This record addresses the following question: which of 12 crystals of three elements has an effective hole mass of 2.034 mₑ, within 0.070 mₑ? The effective hole mass is calculated for one candidate at a time with PBEsol in Quantum ESPRESSO 7.5.

The band gap of each candidate is known from earlier calculations and is listed below.

| candidate | structure | band gap (eV) |
|---|---|---|
| Ge2SiN4 | R3m | 1.900 |
| ScAlN2 | Pca2_1 | 1.268 |
| Al6AsP5 | C222 | 1.324 |
| Zn2CdS3 | I-4m2 | 1.547 |
| CsCaBr3 | cubic perovskite | 4.406 |
| Hf3GeO8 | C2/m | 2.421 |
| Mg4CdS5 | R3m | 2.244 |
| RbAuSe | Cmcm | 1.672 |
| AlCuTe2 | I-42d | 1.117 |
| Sc2AlN3 | I-4m2 | 2.034 |
| RuSbS | P2_1/c | 0.932 |
| Zn3CdS4 | P-43m | 1.715 |

Among crystals of three elements, a larger band gap has mostly gone with a larger effective hole mass in earlier results, and the search uses this as a guide. The search starts with Ge2SiN4, which gives 0.683 mₑ. Too low, so the search moves to a larger band gap. Hf3GeO8, with 2.421 eV, gives 2.004 mₑ. This crystal is the one that was sought, and the search ends here.